**CoNiO2 (R-3m): which biaxial strain in the (0001) plane gave the density we were after**

What we set out to find was the biaxial strain in the (0001) plane that brought the density of CoNiO2 (R-3m) to 6.467 g/cm³ within 0.020 g/cm³, using HSE06 calculations in the unnamed code. Only the settings 0, +1.2, +2.4 and +3.6 % are admissible for the calculations.

At 0 %, the starting point, the calculation gave 6.584 g/cm³. Since stretching a crystal usually lowers its density, and our value was too high, we went to +2.4 % next. It came out at 6.345 g/cm³.

From the last two runs, a linear estimate gave about +1.2 %. We could not run exactly there, so we took +1.2 % and got 6.463 g/cm³. This result was close enough to the target of 6.467 g/cm³, and the search ended after three runs.